At which strain along [111] under uniaxial stress does Al3Co (Cu3Au type) reach a transverse strain of -0.717 %, within 0.080 %? We settle this with SevenNet-l3i5 calculations done in SevenNet 0.13.0. The setup allows runs at -2.4, -1.2, +1.2 and +2.4 % only, and nothing in between.

The search begins at -1.2 %, with a result of 0.406 %.
Our current value was too high. Physics helps here: a crystal that is stretched in one direction usually shrinks across it. That fixes the side of the next setting, +1.2 %, and the run there gave -0.380 %.
The last two runs define a straight line that crosses the target at about +2.2 %. At +2.4 %, the closest setting we can use, the result is -0.732 %.
This result is inside the tolerance, so the search is complete.